Calculations with PBEsol in the unnamed plane-wave code are made for one candidate after another, to find which of 11 films that contain potassium has a minimum direct gap of 2.0 eV within 0.1 eV. For each candidate, previous calculations provide the mean nearest-neighbour distance, as shown below.

| candidate | crystal structure | film | mean nearest-neighbour distance (Å) |
|---|---|---|---|
| KLaTiO4(100) | P4/nmm | 9.5 Å | 2.096 |
| KSrCO3F(11-20) | P-6m2 | 10.5 Å | 1.819 |
| KAuS(100) | Cmcm | 15.7 Å | 2.589 |
| K2SBr2O5(11-20) | – | 12 Å, S at the surface | 1.946 |
| KNaSe(110) | half-Heusler | 5.2 Å | 2.950 |
| KNa2Cl3(010) | Immm | 11.8 Å | 2.843 |
| K5Ba2Sb3(100) | I4/mmm | 11.6 Å | 3.465 |
| K2O(110) | antifluorite | 9.0 Å | 2.627 |
| K2HfSb2S6(10-10) | P-3 | 11.7 Å | 2.590 |
| KBrO3(11-20) | – | 12 Å, O at the surface | 1.886 |
| KLaTi2O6(100) | I-42m | 5.5 Å | 1.967 |

Within films that contain potassium, earlier data show that crystals with a larger mean nearest-neighbour distance mostly have a smaller minimum direct gap. This is used to direct the search.

The calculation for KBrO3(11-20), the first candidate, gives a minimum direct gap of 4.0 eV. The result exceeds the target, so the search turns to a larger mean nearest-neighbour distance. With K2O(110), whose mean nearest-neighbour distance is 2.627 Å, the value is 1.2 eV. Drawing a straight line through the two latest results gives a mean nearest-neighbour distance of about 2.415 Å. KAuS(100), with 2.589 Å, is closest among those left and yields 1.9 eV. This lies within the tolerance of the target, and the crystal is the one looked for. The search ends after three runs.